This section determines, by PBEsol calculations in Quantum ESPRESSO 7.5, the biaxial strain in the (001) plane for which the mean nearest-neighbour distance of Nb3CN2 (C2/m) is 2.159 Å, within 0.001 Å. Runs are restricted to the settings -2.25, -1.5, -0.75 and 0 %.

The first run, at -0.75 %, gives 2.178 Å.

At this stage the result was too high. It is known that stretching a crystal usually moves its atoms apart. Accordingly, the search moved to -2.25 %, where the calculated value was 2.159 Å. This satisfies the tolerance. In total the search comprised two runs.